We look for the biaxial strain in the (0001) plane that brings the strain normal to the plane of ZnS (P6_3mc) to -0.90 %, allowing a tolerance of 0.20 %. The calculations use Stillinger-Weber in LAMMPS. Since calculations could be done at -1.6, -0.8, +0.8 and +1.6 % only, the question must be answered among these values.

The first run, at -1.6 %, gives 1.95 %. With the value too high, the relevant fact is that a crystal that is stretched in a plane usually gets thinner across it. Accordingly the next run uses +0.8 %, giving -0.90 %. This is within the tolerance, so the search ends here.